The question is at which biaxial strain in the (0001) plane the band gap of Al2SeS (P-6m2) reaches 1.25 eV, within 0.01 eV. We answer it with LDA calculations in Quantum ESPRESSO. Before these calculations, the structures had been relaxed with PBE+D3(BJ). The settings we can actually compute are -2.25, -1.5, -0.75 and 0 %, and no others.

The first run, at 0 %, gives 1.10 eV. The first run used a setting at the end of the range. Its result was too low. Only settings on one side remain. The next run uses -1.5 %. It gives 1.20 eV.

From the last two runs, a straight line gives about -2.25 %. Closest available is -2.25 %, which gives 1.25 eV. That is within the tolerance, so the search stops here.